### Control of the lattice parameter c of Zr2SiC (Pmc2_1) through the share of Zr replaced by Hf

At what share of Zr replaced by Hf does the lattice parameter c of Zr2SiC (Pmc2_1) come to 6.6355 Å, within 0.0060 Å? Calculations with PBEsol in the unnamed code provide the answer. I could run the calculations only at the following settings: 0, 25, 50, 75 and 100 %.

The starting point was 0 %, where the value came out as 6.7201 Å. Since the first result, taken at the outermost setting, was too high, only one direction was left to explore. The next run used 50 % and returned 6.6767 Å.

A linear estimate from the last two results puts the target near 97 %. I used the closest available setting, 100 %, which gave 6.6152 Å. According to a linear estimate, the target lies at about 83 %. The run at 75 %, as close to this as the settings allow, gave 6.6475 Å. This search found no suitable setting. For the neighbouring settings 75 % and 100 %, the results lie on either side of 6.6355 Å, each outside the tolerance. I take 75 %, at 6.6475 Å, as the closest, and linear interpolation suggests about 84 %.

For reference, every run mentioned in this article appears in the table below, in the sequence in which it was made.

| share replaced (%) | c (Å) |
|---|---|
| 0 | 6.7201 |
| 50 | 6.6767 |
| 100 | 6.6152 |
| 75 | 6.6475 |